The candidates are 9 crystals that contain barium. The goal is a minimum direct gap of 3.54 eV, within 0.09 eV. We calculate the minimum direct gap of one candidate after another, with RS-DDH in VASP 6.6.1. The structures come from an earlier relaxation with r2SCAN. Known values of the mean atomic mass for all candidates:

\begin{tabular}{lrr}
\hline
candidate & structure & mean atomic mass (u) \\
\hline
Ba2HfTiO6 & P4/mmm & 60 \\
Ba2ZrO4 & I4/mmm & 61 \\
Ba2HfO4 & I4/mmm & 74 \\
BaSrTe2 & R-3m & 120 \\
Ba3PtO4 & I4/mmm & 84 \\
Ba3PdO4 & I4/mmm & 73 \\
Ba2GeO4 & I4/mmm & 59 \\
BaTiO3 & Amm2 & 47 \\
Ba2PbO4 & I4/mmm & 78 \\
\hline
\end{tabular}

Among crystals that contain barium, earlier results link mean atomic mass and minimum direct gap. A higher mean atomic mass mostly means a smaller minimum direct gap. We pick candidates on that basis.

The first candidate is Ba3PdO4. Its minimum direct gap comes out as 3.91 eV. The value is too high. A higher mean atomic mass should help, so we try Ba2PbO4 (78 u). It gives 3.55 eV. This crystal matches the target. The search ends.